At which pressure does the volume per atom of Nb (bcc) reach 17.11 Å³, to within 0.09 Å³? Calculations with EAM in LAMMPS can answer that. The search is confined to 0, 5, 10, 15 and 20 GPa, as these are the only settings at which runs can be made.

The search opens at 0 GPa, with a result of 18.10 Å³.

It is well established that pressure lowers the volume per atom. Given that the current value is too high, 10 GPa is the natural next choice, and it yields 17.13 Å³.

That is within the tolerance, so the search ends after two runs.